At which strain along [010] under uniaxial stress does the transverse strain of Mn2GaPt (Pmmm) come to 0.80 %, within a tolerance of 0.07 %? To answer this, a series of PBEsol calculations was run in VASP. Calculations are available only at -2, -1, +1 and +2 %, so the answer can be given only in terms of these settings.

Starting at -1 %, the first run returns 0.38 %.

It is established that a crystal that is stretched in one direction usually shrinks across it. As the value found up to this point is too low, the search continued at -2 %, where the calculation gave 0.77 %. This lies within the tolerance of the target, and the search therefore ends here.